This search looks for the strain along [001] under uniaxial stress that brings the volume per atom of ZrHf2TiS8 (C222) to 23.22 Å³, to within 0.01 Å³, using PBE calculations in VASP. Only the settings 0, +1, +2 and +3 % are supported for runs.

At +1 %, the first run yields 23.12 Å³.

The result is too low, and because stretching a crystal usually gives it more volume, the search moves to +3 %. This run gives 23.21 Å³. That lies within the tolerance, which ends the search.